Using SIESTA 5.4.2 with PBEsol, runs at several settings were made to find the pressure at which the change in volume per atom of CuAg2Sn (Pmn2_1) is -12.082 %, within 0.400 %. Only the settings 5, 10, 15 and 20 GPa were available for the runs.

A first run was made at 5 GPa and gave -3.999 %. Run one used an end setting and came out too high. That leaves settings on one side only. Next is 15 GPa, which gives -9.763 %.

The last two runs give a straight line that meets the target at roughly 19.0 GPa, and the run at the closest available setting, 20 GPa, gives -12.005 %. Since this result lies within the tolerance, the search was complete after three runs.